My aim is a crystal among 9 crystals of space group P-31m that contain sulfur with a density of 3.962 g/cm³, give or take 0.090 g/cm³. I run r2SCAN+D3(BJ) calculations in VASP for one candidate after another. The candidates are listed below with their known values of mean atomic mass.

| candidate | mean atomic mass (u) |
|---|---|
| Pt2SnS6 | 77.91 |
| ZrHf2S6 | 71.17 |
| HfPt2S6 | 84.56 |
| ZrPt2S6 | 74.86 |
| SrBi2S6 | 77.55 |
| TiSn2S6 | 53.07 |
| Ti2SnS6 | 45.20 |
| Zr2HfS6 | 61.48 |
| Zr2PtS6 | 63.32 |

Among crystals of space group P-31m that contain sulfur, earlier results show that a higher mean atomic mass mostly goes with a higher density. I let this guide which candidate to try.

Starting with SrBi2S6, I get 4.669 g/cm³ for the density.

Since the result is too high, I moved to Zr2PtS6, whose mean atomic mass is lower at 63.32 u. The result is 4.813 g/cm³.

The rule of thumb failed for Zr2PtS6, whose result moved away from the target. The mean atomic mass alone does not settle it, so the search continues. Since the result is too high, I moved to TiSn2S6, whose mean atomic mass is lower at 53.07 u. The result is 4.008 g/cm³.

This is the crystal I was looking for, so the search ends after three runs.